## Share of Sn replaced by Nb needed for a given density of states near the Fermi level in SnS2 (CdI2 type)

At which share of Sn replaced by Nb does SnS2 (CdI2 type) reach a density of states near the Fermi level of 0.34 states/eV per atom, within 0.01 states/eV per atom? Runs with PBEsol in GPAW answer this. The crystal structures used here had been relaxed with r2SCAN+D3(BJ). The available settings are 25, 50, 75 and 100 %, and no others can be run.

The starting run, at 100 %, yields 0.53 states/eV per atom. Run one sat at the edge of the available settings and came out too high. With one side left to search, 50 % is next. Result: 0.37 states/eV per atom. The step went the right way but too little. At 25 % the result is 0.30 states/eV per atom. 25 % and 50 % are adjacent settings whose results enclose 0.34 states/eV per atom. Neither is within tolerance, so the search stops without a match. 50 % is nearer, at 0.37 states/eV per atom. By linear interpolation the target would be reached at about 39 %.